# Matching a required band gap within a set of crystals of space group Fm-3m

Among 11 crystals of space group Fm-3m, we look for one whose band gap is 1.759 eV, to within 0.200 eV. Each candidate is calculated in turn with PBEsol, using VASP. The table below lists the formation energy of each candidate, as known from earlier calculations.

\begin{tabular}{lr}
\hline
candidate & formation energy (eV/atom) \\
\hline
RbW3 & 2.0032 \\
Ba2LaPO6 & -2.8615 \\
Sr6HfO8 & -3.0367 \\
K2LiSbI6 & -1.0912 \\
LaScAl2O6 & -3.1962 \\
Ba2TaBiO6 & -2.6090 \\
Li6CdCl8 & -1.7154 \\
Co7Ni & 0.0139 \\
K2PdF6 & -2.1344 \\
WMoO6 & -2.0655 \\
Cu6AuPt & -0.1055 \\
\hline
\end{tabular}

Earlier results for crystals of space group Fm-3m show that those with a higher formation energy mostly have a smaller band gap. This guides the choice of the next candidate.

We begin with WMoO6 and obtain 0.176 eV.

The result lies below the target. We therefore turn to a crystal with a lower formation energy, namely LaScAl2O6 (-3.1962 eV/atom), and obtain 1.783 eV.

The result meets the target of 1.759 eV within the tolerance, and this crystal is the one sought.